The strain along [001] under uniaxial stress is sought at which AlCuPt2 (P4/mmm) has a mean nearest-neighbour distance of 2.634 Å, within 0.001 Å, using calculations with LDA in SIESTA 5.4.2. Calculations are available only at 0, +1.2, +2.4 and +3.6 %.

At 0 %, the first run yields 2.618 Å.

Since stretching a crystal usually moves its atoms apart and the present value is too low, +1.2 % is the natural next setting. It yields 2.626 Å.

By a linear estimate from the last two runs, the target lies at about +2.4 %. The nearest setting, +2.4 %, yields 2.634 Å.

This falls within the tolerance, which concludes the search.